Which of 10 point defects in crystals that contain tantalum has a defect formation energy of 6.459 eV, within 0.300 eV? To find out, I calculated the defect formation energy of the candidates one at a time with PBE in the unnamed plane-wave code. The table below lists the outward shift of the neighbours of each candidate, as known from earlier calculations.

| candidate | crystal structure | defect | mean outward shift of neighbours (Å) |
|---|---|---|---|
| TaNbP2O10 | P4mm | O vacancy (site 3 of 4), cell of 27 atoms | 0.23 |
| HfTa3C4 | R-3m | Hf-on-Ta antisite, +3% biaxial strain in the (111) plane, cell of 32 atoms | 0.03 |
| TaW3Si7Ge | Cm | W vacancy (site 1 of 3), cell of 35 atoms | −0.07 |
| Ti3TaSi4 | Pmmm | Ta vacancy, cell of 31 atoms | −0.07 |
| HfTaNb2C3 | R3m | C vacancy (next to 3 Hf and 3 Ta), cell of 27 atoms | 0.05 |
| TaNb3Sb4 | Pmm2 | Ta vacancy, cell of 31 atoms | −0.11 |
| TaNb2BiO10 | Amm2 | Ta-on-Nb antisite (site 2 of 2), cell of 28 atoms | 0.00 |
| TaNbVN3 | Amm2 | V vacancy, cell of 29 atoms | 0.13 |
| Ta2VB6 | R-3m | Ta-on-V antisite, cell of 36 atoms | 0.03 |
| Ti2Ta2NbC5 | Cm | Ti vacancy (site 2 of 2), cell of 29 atoms | 0.07 |

Earlier results for point defects in crystals that contain tantalum show that those with a larger outward shift of the neighbours mostly have a higher defect formation energy. I used this to guide the choice of candidates.

1. The search began with the Ta-on-Nb antisite in TaNb2BiO10, which gave −0.571 eV.
2. The result being too low, the next candidate was the V vacancy in TaNbVN3, which has a larger outward shift of the neighbours (0.13 Å). It gave 3.898 eV.
3. A linear estimate from the last two results gives an outward shift of the neighbours of about 0.20 Å. The closest remaining candidate is the O vacancy in TaNbP2O10, with 0.23 Å, which gave 6.663 eV.

This crystal is therefore the one sought, found after three runs.